Finding the biaxial strain in the (001) plane at which TiSi2O6 (C2) reaches a target in-plane stress

At which biaxial strain in the (001) plane does the in-plane stress of TiSi2O6 (C2) reach 0.99 GPa, within 0.10 GPa? This question is answered by calculations with PBE in VASP. Runs are available at -1.5, -0.75, +0.75 and +1.5 % and at no other settings.

The first run, at −0.75 %, gives −0.47 GPa. Because the current value is too low and more stretching needs more tensile stress, the setting is moved accordingly. The run at +0.75 % gives 0.50 GPa.

A straight line through the last two runs reaches the target at about +1.51 %. The nearest available setting is +1.5 %, which gives 1.03 GPa. This result lies within the tolerance of the target, and the search ends here.